# Crystals of space group P-6m2 selected by their shear modulus

Among 14 crystals of space group P-6m2, we search for one whose shear modulus equals 208.4 GPa to within 7.0 GPa. Each candidate is calculated in turn with r2SCAN in the unnamed code.

Earlier calculations give the volume per atom of each candidate, as listed in the following table.

```
candidate  volume per atom (Å³)
TiCo6Mo                   11.13
Sc5GaN6                   13.01
Ta4NbN5                   10.79
SrMgSi                    27.97
Nb2VCN2                   10.33
Ga2InCuO4                 11.77
Zr2HfTaN4                 11.52
W2SiB                     12.99
Ni2SeS                    14.21
VW3N4                      9.79
NbAlWC                    13.83
Zr3MoN4                   11.49
ScAlBi2O6                 13.74
Al3Cd                     17.58
```

The choice of candidates is guided by earlier results for crystals of space group P-6m2, in which a larger volume per atom usually came with a lower shear modulus.

For Al3Cd, the first candidate, the calculated shear modulus is 27.5 GPa.

That falls short of the target, which points to a smaller volume per atom. The next candidate is VW3N4 (9.79 Å³), and it yields 203.5 GPa.

Since this result falls within the tolerance, this is the crystal that was sought, found after two runs.